Our aim is a minimum direct gap of 2.439 eV for ZnGa2S4 (I-4), within 0.002 eV. The setting to vary is the biaxial strain in the (001) plane, and each run is an AM05 calculation in VASP. Runs can be done at -2, -1, 0, +1 and +2 %, but not at any setting in between or beyond.

The first run, at 0 %, gives 2.424 eV. Since the result is too low and the direction is not yet known, we make a second run at -1 %. The result is 2.439 eV. That falls close enough to 2.439 eV, and the search is done.